Among 14 crystals of space group P-62m that contain phosphorus, we seek one whose formation energy is −0.50 eV/atom, to within 0.03 eV/atom. Runs in GPAW with PBE give the formation energy candidate by candidate.

Earlier calculations give the volume per atom of each candidate:

```
candidate   volume per atom (Å³)
MnCoP                      11.38
TiCrP                      12.82
Ca3Ag3As2P                 21.27
Mo4P2C                     13.36
Ti4P2C                     13.73
MnCuP                      12.37
Ni2P                       11.22
MnNiP                      11.47
ZrCuP                      15.17
ZrNiP                      14.38
BaBPF10                    15.57
Mg4PI5                     35.88
Hf3P2S3                    19.53
NaScAg2P2                  18.44
```

The choice follows a trend seen in earlier results for crystals of space group P-62m that contain phosphorus. Those with a larger volume per atom mostly have a lower formation energy.

The candidate TiCrP goes first and gives −0.96 eV/atom. The result stays under the target. The next candidate, Ni2P, has a smaller volume per atom (11.22 Å³) and gives −0.48 eV/atom. That is within the tolerance, so this crystal is the one sought. The search stops here.